### Screening crystals of three elements for a target volume per atom

To find a crystal among 12 crystals of three elements whose volume per atom equals 12.92 Å³ within 0.60 Å³, we calculated the volume per atom candidate by candidate using PET-OMat-S in UPET 0.3.1.

As a guide to the search, the table below lists the mean atomic mass of each candidate, which is already known.

```
candidate,structure,mean atomic mass (u)
LiScTa,P6_3/mmc,77.6
TiVGe4,F222,64.9
ZrFe2Si2,I4/mmm,51.8
GaPb6Bi,R-3m,190.2
TaBiO4,P-4m2,75.7
Si6Ge7Sn,C2,56.8
TaFeN2,P-6m2,66.2
HfNb3O8,C2/m,48.8
Al3Cu2Ag,Fmm2,52.7
SiGe5Sn2,P3m1,78.6
InAuP2,P-4m2,93.4
Ti3MoGe2,P-3m1,64.1
```

For crystals of three elements, a higher mean atomic mass has mostly been found alongside a larger volume per atom in earlier results, which informed the order in which candidates were examined.

1. We began with Ti3MoGe2, for which the calculation yields 15.51 Å³.
2. This is above the target, so we turned to a crystal with a lower mean atomic mass, namely ZrFe2Si2 (51.8 u), which gives 13.81 Å³.
3. The value exceeds the target, and we therefore selected HfNb3O8, whose mean atomic mass of 48.8 u is lower. Its calculation gives 12.46 Å³.

The crystal thus meets the target of 12.92 Å³ within the tolerance and is the one the search was aimed at.